Among 15 crystals of two elements, we seek a bulk modulus of 151.9 GPa, allowing a deviation of 6.0 GPa. Calculations with PET-OMAD-S in UPET proceed one candidate at a time.

The table below lists the volume per atom for every candidate, taken from earlier calculations.

| candidate | structure | volume per atom (Å³) |
|---|---|---|
| V2Pd | P4/nmm | 13.5 |
| Mg2Pb | antifluorite | 26.5 |
| Cu5Pt | P2/m | 12.1 |
| CoSb3 | Im-3 | 22.7 |
| Li3Sb | P6_3/mmc | 19.2 |
| VN | NiAs type | 8.4 |
| Si7Sn3 | I-4m2 | 23.8 |
| NbAs | NiAs type | 17.3 |
| Al3Rh | Cu3Au type | 14.2 |
| ZrS2 | P2_1/c | 19.8 |
| KNa3 | Fm-3m | 43.7 |
| MgRh | CsCl type | 14.6 |
| Pt2Ge | I4/mmm | 16.4 |
| Nb2O5 | Pmmn | 13.9 |
| Al3Cu | P4/mmm | 14.6 |

The choice of the next candidate follows a trend seen in earlier results for crystals of two elements: a larger volume per atom mostly comes with a lower bulk modulus. For CoSb3, our first candidate, the calculation yields 87.8 GPa. Since the result falls short of the target, the next candidate has a smaller volume per atom. We take Pt2Ge (16.4 Å³) and find 188.4 GPa. A straight line through the last two results puts the target at a volume per atom of about 18.7 Å³. Among the remaining candidates, Li3Sb comes nearest (19.2 Å³), and it gives 28.6 GPa. Drawing a straight line through the two latest results, we expect the target at a volume per atom of roughly 17.0 Å³. NbAs, with 17.3 Å³, lies nearest among the rest. It yields 151.9 GPa. The crystal therefore satisfies the condition, and the search stops here.